# Screening crystals that contain indium for a chosen elastic constant C44

Our goal is to find, among 9 crystals that contain indium, a crystal with an elastic constant C44 of 53.37 GPa, to within 3.00 GPa. The elastic constant C44 is calculated with PET-OMat-S in UPET, one candidate at a time. From earlier calculations, we already know the mean nearest-neighbour distance of each candidate:

```
candidate	structure	mean nearest-neighbour distance (Å)
Mn3Ga2InNi6	P-3m1	2.481
AlGa2In2Sb5	I-4m2	2.741
ScAl2InN4	P-42m	1.985
Y6ScInN8	R-3m	2.406
YInAg	I4mm	3.046
In2CuAuSn4	P-3m1	2.826
Ga5InAs6	P3m1	2.502
InNi3AuBi	P3m1	2.663
In2SbP	R-3m	2.855
```

Among crystals that contain indium, earlier results show that a larger mean nearest-neighbour distance mostly comes with a lower elastic constant C44. This guides which candidate we try next. Our first choice is InNi3AuBi, and we get 19.01 GPa. This is below the target. The next crystal is Y6ScInN8, whose mean nearest-neighbour distance of 2.406 Å is smaller. It gives 95.64 GPa. If we draw a straight line through the last two points, the target sits near a mean nearest-neighbour distance of 2.548 Å. The nearest remaining candidate is Ga5InAs6, at 2.502 Å, which gives 30.50 GPa. From the last two results, a straight line says we need a mean nearest-neighbour distance of roughly 2.468 Å. Among the remaining crystals, Mn3Ga2InNi6 is nearest with 2.481 Å. Its result is 32.46 GPa. Let's take stock after four runs. Going by the results so far and the rule we used to steer the search, the crystal we want should have a mean nearest-neighbour distance between 2.406 Å and 2.481 Å. None of the candidates we haven't tried yet falls in that window, so the search ends here without a match. The closest we got was Mn3Ga2InNi6, at 32.46 GPa.